Finding the strain along [001] under uniaxial stress that sets the uniaxial stress of TeO2 (P4_12_12)

This search looks for the strain along [001] under uniaxial stress at which the uniaxial stress of TeO2 (P4_12_12) comes to 0.79 GPa, within 0.10 GPa. Each run uses SevenNet-0 in SevenNet 0.13.0. Only the values -2, -1, +1 and +2 % can be sampled in the calculations.

A first run at -1 % yields -0.53 GPa. The last value was too low. It is known that more stretching needs more tensile stress. This points to +1 % as the next setting. The run gave 0.46 GPa. A straight line through the last two runs reaches the target at about +1.7 %. The nearest available setting is +2 %, which gives 0.83 GPa. At +2 %, the value is 0.83 GPa. This meets the target of 0.79 GPa. The search took three runs.